**Locating a desired band gap among crystals that contain aluminium**

The aim was to identify which of 12 crystals that contain aluminium had a band gap of 2.292 eV within 0.100 eV. Candidates were calculated one after the other with G0W0@PBE in ABINIT 10.8.3. Prior to these calculations, the structures were relaxed with PBE. The mean atomic mass, already known for every candidate, is listed in the following table.

| candidate | mean atomic mass (u) |
|---|---|
| Al2InSb3 (P3m1) | 89.01 |
| AlInP2 (P-4m2) | 50.94 |
| Al2GaN3 (P3m1) | 27.62 |
| TaAlO4 (Cmmm) | 45.32 |
| AlB2SbP2 (P3m1) | 38.72 |
| Al2SbAs (P3m1) | 62.66 |
| GaAlP2 (P3m1) | 39.66 |
| Al2GaSb2As (P3m1) | 73.69 |
| AlSb (zinc blende) | 74.37 |
| Al2GaAs2P (P3m1) | 50.75 |
| GaAlN2 (P4/mmm) | 31.18 |
| AlInAsP (P3m1) | 61.92 |

Previous results on crystals that contain aluminium showed the mean atomic mass and the band gap mostly moving in opposite directions, those with a higher mean atomic mass having a smaller band gap. This guided the search.

First, 3.962 eV was obtained for Al2GaN3. The result exceeded the target, so a candidate with a higher mean atomic mass was calculated next. For Al2SbAs, with 62.66 u, the result was 0.730 eV. A straight line through the last two results placed the target at a mean atomic mass of about 45.73 u. Of the remaining candidates, TaAlO4 came closest, with 45.32 u, and gave 3.540 eV. Drawing a straight line through the last two results gave an estimated mean atomic mass of about 53.02 u. The closest remaining candidate was AlInP2, with 50.94 u, which gave 2.263 eV. This crystal was accordingly the one sought, and no further candidates were examined after four runs.